This section searches 13 crystals of four elements for a minimum direct gap of 3.26 eV ± 0.10 eV. Calculations use PBEsol in VASP 6.6.1, one candidate at a time. For each candidate, the volume per atom from earlier calculations is listed below.

```
candidate    structure  volume per atom (Å³)
SiGeS2O2            C2                18.680
Sr3LaTa3O12        R3m                12.986
Na2H2SO             Pm                13.964
VBe2BO6             R3                 8.713
ScPb2SbO6        Fm-3m                13.165
Al4GaSb3P2         R3m                25.410
RbLiNb2O6          R32                12.306
SrAgTeF         P4/nmm                21.849
NaLiB2H8          Amm2                 8.553
Cs2AgAuCl6      I4/mmm                28.432
SrSc2TiO6          R32                12.461
AlGa2In2N5         R3m                12.785
Ca2Mg4Bi3Sb       P3m1                29.062
```

Among crystals of four elements, a larger volume per atom has mostly gone with a smaller minimum direct gap in earlier results, and the search uses this.

Candidate 1: SiGeS2O2, result 2.39 eV. Since the value is below the target, Na2H2SO is chosen for its smaller volume per atom (13.964 Å³). Result: 3.11 eV. A straight line through the last two results puts the target at a volume per atom of about 12.982 Å³. Of the candidates left, Sr3LaTa3O12 comes nearest, at 12.986 Å³, and it gives 3.21 eV. The crystal sought has been found, after three runs.